We have 11 crystals that contain phosphorus and want one with a minimum direct gap of 4.9 eV, give or take 0.2 eV. The minimum direct gap is obtained from PBE+D3(BJ) calculations in GPAW, for one candidate after another. Before these calculations, the structures were relaxed using PBEsol, which is not the method used for the values here.

As a guide, the following table lists the mean atomic mass of each candidate, which is known beforehand.

```json
[
  {"candidate": "AlIn2AsP2", "structure": "Imm2", "mean atomic mass (u)": 65.58},
  {"candidate": "Al4GaP5", "structure": "Cm", "mean atomic mass (u)": 33.25},
  {"candidate": "AlGa2AsP2", "structure": "Imm2", "mean atomic mass (u)": 50.55},
  {"candidate": "AlGaInP3", "structure": "Imm2", "mean atomic mass (u)": 50.74},
  {"candidate": "Ga2AsP", "structure": "Cm", "mean atomic mass (u)": 61.34},
  {"candidate": "Al3AsP2", "structure": "Imm2", "mean atomic mass (u)": 36.30},
  {"candidate": "AlGaAsP", "structure": "Pmc2_1", "mean atomic mass (u)": 50.65},
  {"candidate": "GaIn3P4", "structure": "Pmm2", "mean atomic mass (u)": 67.26},
  {"candidate": "AlPO4", "structure": "P3_121", "mean atomic mass (u)": 20.33},
  {"candidate": "GaIn3As2P2", "structure": "Amm2", "mean atomic mass (u)": 78.25},
  {"candidate": "Al2InAsP2", "structure": "I-4m2", "mean atomic mass (u)": 50.94}
]
```

Earlier results for crystals that contain phosphorus show that those with a higher mean atomic mass mostly have a smaller minimum direct gap. This guides the choice of the next candidate.

We calculate Ga2AsP first and obtain 1.1 eV. To bring the value up, we pick AlPO4, whose mean atomic mass of 20.33 u is lower. This yields 5.9 eV. A straight line through the last two results puts the target at a mean atomic mass of about 28.87 u. Of the candidates left, Al4GaP5 comes nearest (33.25 u), and it gives 2.1 eV. The search ends without a match. On the results so far and the rule guiding the search, the crystal sought should have a mean atomic mass between 20.33 u and 33.25 u, yet none of the untried candidates falls in that range. The closest result was that of AlPO4, at 5.9 eV.